**Finding the pressure that sets the lattice parameter b of Sn2AsBr (Amm2)**

The target is a lattice parameter b of 4.373 Å for Sn2AsBr (Amm2), with a tolerance of 0.002 Å. The pressure is varied, and each setting is calculated with rVV10 in Quantum ESPRESSO 7.5. Only the values 0, 0.5, 1, 1.5 and 2 GPa can be sampled in the calculations.

The first run, at 0 GPa, gives 4.385 Å. The last value was too high. It is known that pressure usually shortens the lattice parameters. This points to 0.5 GPa as the next setting. The run gave 4.376 Å.

The value moved toward the target but did not reach it. The next run goes further, to 1 GPa. It gives 4.367 Å. No setting meets the target. The settings 0.5 GPa and 1 GPa are neighbours, and the target of 4.373 Å lies between their results. Neither result is within the tolerance. The closest is 0.5 GPa, with 4.376 Å. A straight line between the two results reaches the target at about 0.67 GPa.